### Biaxial strain in the (001) plane needed to reach a target mean nearest-neighbour distance in Ga3In2As5 (Imm2)

For Ga3In2As5 (Imm2), the question is which biaxial strain in the (001) plane gives a mean nearest-neighbour distance of 2.4719 Å, within 0.0008 Å. Calculations with GFN1-xTB, run in tblite, are used to answer it. The runs were limited to 0, +1, +2 and +3 %, and any answer has to be chosen from among these settings.

At +2 %, the starting point, the result is 2.4836 Å. The value so far is too high. Since stretching a crystal usually moves its atoms apart, the next setting to try is 0 %, which gives 2.4723 Å. The value is within the tolerance, which completes the search after two runs.